This search looks for the pressure that brings the maximum zone-centre phonon frequency without LO shift of AlS (P6_3/mmc) to 501.95 cm⁻¹, within 2.00 cm⁻¹, using optPBE-vdW in VASP. Runs are possible only at 0, 1.5, 3 and 6 GPa.

The first run, at 0 GPa, gives 486.30 cm⁻¹. The first run used an extreme setting and gave a value that is too low, so only settings on one side remain. Next is 1.5 GPa, which gives 496.23 cm⁻¹. Following a straight line through the last two runs, about 2.4 GPa should hit the target. At 3 GPa, the nearest setting available, the result is 505.36 cm⁻¹. The target of 501.95 cm⁻¹ is bracketed by 1.5 GPa and 3 GPa, adjacent settings whose results both fall outside the tolerance. The nearer one is 3 GPa (505.36 cm⁻¹). By straight-line interpolation the target would be reached at about 2.4 GPa.